Using PBEsol+D3 in SIESTA, we calculate the density of 14 crystals of three elements one by one until a value of 4.3 g/cm³, within 0.1 g/cm³, is found.

The mean atomic mass of each candidate is already known and is listed below.

| candidate | structure | mean atomic mass (u) |
|---|---|---|
| Ga3AsP2 | Imm2 | 58 |
| Ga2TeSe | P-6m2 | 87 |
| NaIO4 | I4_1/a | 36 |
| CsNaSe | half-Heusler | 78 |
| K3ZnH5 | I4/mcm | 21 |
| ZnCdSe2 | P3m1 | 84 |
| In2AsN | P-4m2 | 80 |
| Cd6SeS5 | P31m | 76 |
| AlBiO3 | cubic perovskite | 57 |
| MgCdS2 | R3m | 50 |
| SrCd2P2 | P-3m1 | 75 |
| GaInSb2 | P-4m2 | 107 |
| KCdF3 | cubic perovskite | 42 |
| Ga3SbP2 | Imm2 | 65 |

Earlier results for crystals of three elements link a higher mean atomic mass to a higher density in most cases, and the candidates are chosen accordingly.

GaInSb2 is calculated first and gives a density of 5.6 g/cm³.

This is above the target, so a crystal with a lower mean atomic mass is next: Ga2TeSe, with 87 u. It gives 5.3 g/cm³.

Being above the target, the result calls for a lower mean atomic mass. The next candidate, SrCd2P2 at 75 u, gives 5.5 g/cm³.

The value for SrCd2P2 lies further from the target than expected from the mean atomic mass. This shows that the mean atomic mass is not all that counts. The search proceeds. To lower the result, we select AlBiO3, with a lower mean atomic mass of 57 u. Its value is 8.9 g/cm³.

Against the rule of thumb, AlBiO3 leads away from the target, indicating that the mean atomic mass alone does not decide the result. We continue the search. Since the result exceeds the target, the next candidate has a lower mean atomic mass. This is K3ZnH5 (21 u), which gives 2.1 g/cm³.

Drawing a straight line through the last two points gives a mean atomic mass of about 33 u for the target. NaIO4, with 36 u, is the nearest of those left and gives 4.3 g/cm³.

This crystal is therefore the one sought, found after six runs.